Among 11 films that contain silicon, we seek one with a surface energy of 2.3 J/m² (within 0.1 J/m²). Candidates are calculated singly, with PBEsol in VASP, until one meets this. Each candidate's mean nearest-neighbour distance, known from earlier work of this kind, is given in the table that follows.

```
candidate       crystal structure    film  mean nearest-neighbour distance (Å)
Mg2PtSi(10-10)           P6_3/mmc   3.7 Å                                 2.39
HfSi(100)                    Pnma  10.3 Å                                 2.54
NiRuSiGe(010)              Pmn2_1  11.0 Å                                 2.35
MgSiO3(001)                  C2/c   4.9 Å                                 1.70
HfTiSi2(010)               Pmc2_1   5.1 Å                                 2.50
MgSiP2(110)                 I-42d  12.2 Å                                 2.29
NiSi(001)                    Pmmn  14.0 Å                                 2.33
NbWMoSi6(100)                Fmm2   9.1 Å                                 2.56
Ru2SiC(100)                  P2_1   4.4 Å                                 2.05
CoCuSiGe(010)              Pmc2_1   5.7 Å                                 2.31
Ni7RuSi4(100)                C2/m   5.1 Å                                 2.27
```

Since earlier results for films that contain silicon show the surface energy mostly to be higher when the mean nearest-neighbour distance is larger, the candidates are chosen with this in mind.

We start with NiSi(001). Its surface energy is 2.1 J/m². That is too low, so the next candidate is a crystal with a larger mean nearest-neighbour distance: Mg2PtSi(10-10), whose mean nearest-neighbour distance is 2.39 Å. It gives 1.4 J/m². With Mg2PtSi(10-10) the value moved in the wrong direction, which shows that mean nearest-neighbour distance does not decide everything. The search continues. Since the value falls short of the target, the next candidate should have a larger mean nearest-neighbour distance. This is NbWMoSi6(100), at 2.56 Å, which yields 2.4 J/m². This is the crystal that was sought, so the search stops after three runs.